Calculations with PBEsol+DMFT in w2dynamics 1.1.5 on the bands of Quantum ESPRESSO 7.5, made one candidate at a time, are used to find which of 11 crystals of space group Immm reaches a maximum lasting d-shell moment of 2.2 μB, within 0.1 μB. The structures used here come from an earlier relaxation with PBEsol, a different method from the one used for the values. The DMFT results are for the paramagnetic state at 600 K.

Here are the candidates alongside their maximum instantaneous d-shell moment, as found in earlier calculations.

| candidate | max. instantaneous moment of a d shell (μB) |
|---|---|
| Mn3C4 | 3.069 |
| Mn5CoSi6 | 2.169 |
| Al2InFe3Co6 | 2.771 |
| Mn3B4 | 2.181 |
| VCu2 | 2.037 |
| Mn3Fe6SiGe2 | 3.090 |
| Co4Ni | 1.615 |
| VCo2 | 1.858 |
| VAu2 | 2.757 |
| Mn3Fe6Si2Ge | 3.050 |
| Mn5In6Co | 3.325 |

Previous results for crystals of space group Immm suggest a useful rule: where the maximum instantaneous d-shell moment is larger, the maximum lasting d-shell moment is mostly larger too. The search makes use of this. Beginning with Mn3B4, we obtain a maximum lasting d-shell moment of 1.2 μB. Too low, so we turn to a larger maximum instantaneous d-shell moment, choosing VAu2 (2.757 μB), which gives 2.2 μB. With that result, the search has found its crystal, after two runs.